Searching point defects in crystals that contain selenium for a target change in volume per atom

For 13 point defects in crystals that contain selenium, r2SCAN+D3(BJ)-ATM calculations in the unnamed plane-wave code determine the change in volume per atom one crystal at a time until one matches 1.12 % within 0.20 %.

Earlier calculations supply these values of the distance to the site's neighbours for the candidates:

```json
[
  {"candidate": "In5AgSe4S4", "crystal structure": "P-42m", "defect": "Zr-doped, cell of 28 atoms", "mean distance to neighbours (Å)": 2.497},
  {"candidate": "Hf2TeSe2S", "crystal structure": "P3m1", "defect": "25% I", "mean distance to neighbours (Å)": 2.928},
  {"candidate": "W2SeS3", "crystal structure": "P3m1", "defect": "N-doped, cell of 24 atoms", "mean distance to neighbours (Å)": 2.009},
  {"candidate": "Cd3SeS2", "crystal structure": "P3m1", "defect": "As-doped, cell of 24 atoms", "mean distance to neighbours (Å)": 2.600},
  {"candidate": "ZnCdSe2", "crystal structure": "P3m1", "defect": "S-doped, cell of 36 atoms", "mean distance to neighbours (Å)": 2.438},
  {"candidate": "Pt5Te2Se8", "crystal structure": "P-3m1", "defect": "S-doped, cell of 45 atoms", "mean distance to neighbours (Å)": 2.462},
  {"candidate": "CdSe", "crystal structure": "rock salt", "defect": "Ag-doped, cell of 32 atoms", "mean distance to neighbours (Å)": 2.841},
  {"candidate": "Bi2Se3", "crystal structure": "R-3m", "defect": "S-doped, cell of 35 atoms", "mean distance to neighbours (Å)": 3.024},
  {"candidate": "MgAlInSe4", "crystal structure": "I-4", "defect": "Si-doped, cell of 56 atoms", "mean distance to neighbours (Å)": 2.288},
  {"candidate": "TiSe2", "crystal structure": "CdI2 type", "defect": "Bi-doped, cell of 27 atoms", "mean distance to neighbours (Å)": 2.950},
  {"candidate": "ZnCu2SiSe4", "crystal structure": "I-4", "defect": "In-doped, cell of 32 atoms", "mean distance to neighbours (Å)": 2.694},
  {"candidate": "In4SeS3", "crystal structure": "Pm", "defect": "N-doped, cell of 32 atoms", "mean distance to neighbours (Å)": 2.124},
  {"candidate": "Ga2TeSe", "crystal structure": "R3m", "defect": "14.3% As, −0.5% biaxial strain in the (0001) plane", "mean distance to neighbours (Å)": 2.448}
]
```

This trend holds for point defects in crystals that contain selenium in earlier results: as the distance to the site's neighbours gets larger, the change in volume per atom mostly gets larger. It guides which candidate comes next.

We start with S-doped Pt5Te2Se8, whose change in volume per atom comes out as -0.15 %. To raise the value, the next candidate is In-doped ZnCu2SiSe4, with a larger distance to the site's neighbours of 2.694 Å. It gives 2.79 %. The last two results, joined by a straight line, point to a distance to the site's neighbours of about 2.562 Å. Of the candidates left, As-doped Cd3SeS2 lies closest with 2.600 Å. It gives 0.93 %. This crystal meets the target, and the search ends.